**Adjusting the biaxial strain in the (010) plane to obtain a target density for Si10GeSn (Cm)**

To locate the biaxial strain in the (010) plane giving a density of 3.157 g/cm³ (within 0.008 g/cm³) for Si10GeSn (Cm), a series of PBE calculations was run in VASP. The grid of settings comprised -3.6, -2.4, -1.2 and 0 % only.

A first calculation was made at -2.4 % and gave 3.108 g/cm³.

The result was too low. It is known that stretching a crystal usually lowers its density. The search therefore moved to -3.6 %, and this run gave 3.159 g/cm³. This lay close enough to the target of 3.157 g/cm³, and the search stopped after two runs.